# Tuning the effective hole mass of CsBaI3 (Pnma): a search over share of Cs replaced by Rb

This entry records a search for the share of Cs replaced by Rb that brings the effective hole mass of CsBaI3 (Pnma) to 0.98 mₑ, with a tolerance of 0.01 mₑ. Each run uses PBEsol in VASP 6.6.1. Results can only be obtained for 25, 50, 75 and 100 %.

The first run, at 100 %, gives 0.93 mₑ.

With the first result too low at an end of the range, only one side of the settings was left to try. Setting 75 % came next and yielded 0.95 mₑ.

Continuing in the same direction, the next run at 50 % gives 0.98 mₑ.

As this is within the tolerance around the target, the search ends.

All runs described above are listed below in the order in which they were carried out.

```
share replaced (%)  hole mass (mₑ)
100                           0.93
75                            0.95
50                            0.98
```